The question is which biaxial strain in the (11-20) plane gives Cs2SnI3Br3 (R3m) an in-plane stress of 0.190 GPa, within 0.040 GPa. It is answered by calculations with r2SCAN, carried out in VASP. Calculations are available only at the following settings: -2, -1, +1 and +2 %.

At -1 %, the first run yields -0.221 GPa. It is known that more stretching needs more tensile stress. With the current value too low, the next run therefore uses +1 % and returns 0.198 GPa. The result agrees with the target of 0.190 GPa within the tolerance, so the search stops here. Between the runs, interpolation puts exactly 0.190 GPa at about +0.96 %.